The biaxial strain in the (0001) plane required for a chosen maximum zone-centre phonon frequency without LO shift in Al2SeS (P3m1)

We wish to determine the biaxial strain in the (0001) plane for which Al2SeS (P3m1) has a maximum zone-centre phonon frequency without LO shift of 475.24 cm⁻¹, allowing a tolerance of 0.70 cm⁻¹. Each trial is a calculation with PBE+D3(BJ), carried out in GPAW 26.7.0. Runs may be carried out at -0.8, 0, +0.8 and +1.6 %, and at no other settings.

We begin at -0.8 %, which yields 484.26 cm⁻¹.

The first run was made at the extreme setting, and the value obtained is too high. Only settings on one side remain, so 0 % is taken next. It gives 479.67 cm⁻¹.

From a linear estimate based on the last two runs, the target should be reached at about +0.77 %. The run at +0.8 %, the nearest possible setting, gives 475.15 cm⁻¹.

The result therefore meets the target within the tolerance. In total, three runs were needed.